**Screening crystals that contain oxygen by maximum zone-centre phonon frequency without LO shift**

We look for a crystal among 12 crystals that contain oxygen whose maximum zone-centre phonon frequency without LO shift is 664 cm⁻¹, within 10 cm⁻¹. The maximum zone-centre phonon frequency without LO shift is calculated with PET-OMat-S, using UPET, for one candidate after the other. The table below collects the mean nearest-neighbour distance of the candidates, taken from earlier calculations.

| candidate | structure | mean nearest-neighbour distance (Å) |
|---|---|---|
| MnPtO3 | R3c | 2.066 |
| AlNi2SbO6 | R3 | 1.963 |
| NaFeBi2O6 | R3 | 2.125 |
| TiZnCO | R3m | 1.938 |
| ScTaO4 | P-4m2 | 2.023 |
| MnZn3Cd2O6 | P3m1 | 2.042 |
| NbVMoO8 | Cm | 1.799 |
| SrRu2SnO6 | Fm-3m | 2.148 |
| KBaTi2O6 | Fm-3m | 2.167 |
| La2O3 | P-3m1 | 2.443 |
| TaWO5 | Pmma | 1.960 |
| Y3CrO6 | P-62m | 2.072 |

We can narrow the search with a trend seen in earlier results for crystals that contain oxygen: those with a larger mean nearest-neighbour distance mostly have a lower maximum zone-centre phonon frequency without LO shift. A first calculation for AlNi2SbO6 gives 694 cm⁻¹. Since the result is above the target, we look for a larger mean nearest-neighbour distance. ScTaO4, at 2.023 Å, gives 661 cm⁻¹. That is close enough to 664 cm⁻¹, and the search among the crystals is complete.